The question was what pressure brings the lattice parameter a of LaCdCuAu (F-43m) to 6.82 Å, give or take 0.01 Å. I searched for the answer with PBEsol in GPAW. Of all the settings, only 0, 2, 4, 6 and 8 GPa are open to me for runs.

I began with 0 GPa, which gave 6.96 Å. The last result was too high, and since pressure usually shortens the lattice parameters, 2 GPa was the sensible next setting. That run gave 6.91 Å.

A linear estimate from the two latest runs gives about 5.6 GPa. The nearest available setting is 6 GPa, and there the result was 6.82 Å. Close enough to the target, so I stopped here.